The task is to find, among 12 crystals that contain mercury, a crystal whose mean nearest-neighbour distance is 2.45 Å to within 0.02 Å. Candidates are computed one by one with optB88-vdW in VASP.

The table below gives the known mean atomic mass of each candidate.

```
candidate          mean atomic mass (u)
Hg4TeSe3 (P-43m)                  145.9
Be2HgP2 (P-3m1)                    56.1
CdHg3S4 (P-43m)                   105.3
MgHgTeSe (R3m)                    107.9
ZnCdHg2S4 (P-42m)                  88.4
Hg2S (Pn-3m)                      144.4
Cu2HgGeS4 (I-42m)                  66.1
ScInHgC2 (P-4m2)                   76.9
Mg2Hg2TeSe2S (Pm)                  95.9
HgPt2Te3 (P-3m1)                  162.3
HgTe (P3_221)                     164.1
Hg3Te2Se (P3m1)                   156.0
```

For crystals that contain mercury, previous results suggest that the mean nearest-neighbour distance is mostly larger where the mean atomic mass is higher. The choice is guided by this.

We start with HgTe, whose mean nearest-neighbour distance comes out as 2.77 Å. To bring the value down, we pick ZnCdHg2S4, whose mean atomic mass of 88.4 u is lower. This yields 2.45 Å. So this crystal is the answer, matching 2.45 Å closely enough.